The target is a density of 5.95 g/cm³ for MnZnO3 (R32), within 0.02 g/cm³. We calculate with PBEsol in the unnamed code to locate the biaxial strain in the (0001) plane that gives it. Runs are available at -3, -1.5, 0, +1.5 and +3 % and at no other setting.

A first calculation at 0 % gives 5.85 g/cm³. With the value too low, the study turns to the side that the physics favours, because stretching a crystal usually lowers its density. It runs -3 % and obtains 6.04 g/cm³. The last two runs define a straight line that hits the target at about -1.6 %. We calculate at the nearest available setting, -1.5 %, which gives 5.94 g/cm³. This is within the tolerance, so the search ends.